# Which pressure gives Au (fcc) the wanted density

The task is to find the pressure that brings the density of Au (fcc) to 18.99 g/cm³ within 0.09 g/cm³. I use PBE in Quantum ESPRESSO for each run. Only the following settings can be computed: 0, 2, 4 and 8 GPa.

My first calculation is at 0 GPa, and the result is 18.26 g/cm³. So far the value is too low. From physics, pressure raises the density. I therefore continue with 4 GPa, and the result is 18.74 g/cm³. I draw a straight line through the last two results. It meets the target near 6.1 GPa, so I run at 8 GPa, the closest setting, and get 19.18 g/cm³. Since 4 GPa and 8 GPa are adjacent settings whose results straddle the target of 18.99 g/cm³, and both fall outside the tolerance, no setting succeeds. I report 8 GPa as the closest, with 19.18 g/cm³, and an interpolated estimate of about 6.3 GPa.